Which of 9 crystals of space group Pm has a formation energy of −0.429 eV/atom, within 0.010 eV/atom? We calculate the formation energy with PBE in GPAW, one candidate at a time.

The following table gives the known mean atomic mass for every candidate.

```
candidate   mean atomic mass (u)
GaInTeS                     86.1
ZrTiSiGe                    60.0
Au3Pd3Sn2                  143.4
NiAu2PtSi4                  95.0
HfCo2PtSi4                  75.5
TaVS5                       56.0
Ta3SbS10                    70.4
Cu3Ag3Sn2                   94.0
Ti2PtWSi4                   73.4
```

Among crystals of space group Pm, a higher mean atomic mass usually goes with a higher formation energy, according to earlier results. This helps us decide which candidate to try next.

Our first calculation is for ZrTiSiGe, with a result of −0.756 eV/atom. The value lies below the target, so we turn to NiAu2PtSi4, whose mean atomic mass of 95.0 u is higher. It comes out at −0.223 eV/atom. Joining the last two results with a straight line points to a mean atomic mass of about 81.5 u. Among the remaining crystals, GaInTeS is closest with 86.1 u. It yields −0.392 eV/atom. A straight line through the last two results puts the target at a mean atomic mass of about 84.2 u. Of the candidates left, HfCo2PtSi4 comes nearest (75.5 u), and it gives −0.434 eV/atom. This crystal matches the target of −0.429 eV/atom, so the search ends after four runs.